The task is to find which of 10 crystals of space group Cm has a maximum zone-centre phonon frequency without LO shift of 542 cm⁻¹, within 20 cm⁻¹. The maximum zone-centre phonon frequency without LO shift is calculated for one candidate at a time, with PBE in VASP. The following table gives the mean nearest-neighbour distance of every candidate, as found in earlier calculations.

```
candidate    mean nearest-neighbour distance (Å)
La2LuYO6                                   2.267
ScAlO3                                     1.879
ZnCd3Te2Se2                                2.645
SiGe                                       2.398
Al2InSb2As                                 2.600
CuAg2TeS3Cl                                2.388
La2LuAlO6                                  2.080
CuAg2TeS3I                                 2.445
LiSbSe2                                    2.657
CuAg2TeS3Br                                2.411
```

Among crystals of space group Cm, a larger mean nearest-neighbour distance has mostly gone together with a lower maximum zone-centre phonon frequency without LO shift in earlier results. This trend, which we apply only within crystals of space group Cm, guides our choice.

The search starts with CuAg2TeS3Cl, for which the result is 333 cm⁻¹. As this falls short, the next choice is La2LuAlO6, whose mean nearest-neighbour distance of 2.080 Å is smaller, and its result is 608 cm⁻¹. That is too high, so the next candidate should have a larger mean nearest-neighbour distance: La2LuYO6, with 2.267 Å, which gives 551 cm⁻¹. The search is thus finished after three runs, since this crystal is the one we set out to find.